Calculations with HSE06@PBE in GPAW show at which biaxial strain in the (0001) plane the band gap of GaIn3Se2S2 (P3m1) comes to 1.7 eV, within 0.1 eV. These calculations start from structures relaxed beforehand with PBE+D3(BJ). Only the settings -3, -1.5, 0 and +1.5 % are available for runs.

First, a run at 0 %. It gives 1.3 eV. This value is too low. With only one run, the direction is open. A second run at -3 % gives 1.9 eV. A linear estimate from the last two runs points to about -2.0 %. We run the closest setting, -1.5 %, and get 1.6 eV. This matches the target within the tolerance, so the search ends after three runs.